Goal: an electron affinity of 5.27 eV (within 0.01 eV) for ZrHf2Se6 (single layer), to be reached by adjusting the share of Se replaced by S. All runs used PBE in GPAW 26.7.0 with local orbitals. Before these runs, the structures had been relaxed using PBEsol. We could run the calculations at 0, 33.3, 66.7, 83.3 and 100 %, and at no other settings.

First run at 0 %: 5.04 eV. The result of the first run, made at an end of the range of settings, was too low. That left only the settings on one side. 66.7 % was tried next and gave 5.15 eV. The last step went the right way but not far enough, so the next run was at 100 %, further on. It gave 5.27 eV. That met the target within the tolerance. The search was closed after three runs.